For W2MoSi6 (C222), we search for the pressure that gives a lattice parameter a of 4.549 Å, within 0.003 Å, using PET-OMat-S+D3(BJ) as implemented in UPET 0.3.1. We compute this quantity only at 0, 2.5, 5 and 10 GPa.

The search begins at 0 GPa, which yields 4.564 Å. The value so far is too high. Since pressure usually shortens the lattice parameters, the next run uses 5 GPa, which gives 4.532 Å. From a linear estimate, the target lies at about 2.3 GPa. The nearest setting we can use is 2.5 GPa, and it yields 4.547 Å. The result meets the tolerance, and no further runs are needed.